At which biaxial strain in the (10-10) plane does Se (P3_221) have a minimum direct gap of 1.25 eV, within 0.02 eV? Calculations with mBJ in VASP provide the answer. These calculations start from structures relaxed with PBE+D3(BJ), not with the method used for the properties themselves. We cannot choose the setting freely, because runs are possible only at -3.6, -2.4, -1.2 and 0 %.

The search begins at 0 %, where the value is 0.91 eV. Since the first run, made at the end of the range, gave a value that was too low, every setting that could raise it lies on the same side. We take -2.4 % next and find 1.13 eV. A straight line through the last two runs reaches the target at about -3.7 %. The nearest setting available is -3.6 %, which gives 1.26 eV. This agrees with the target within the tolerance, which concludes the search.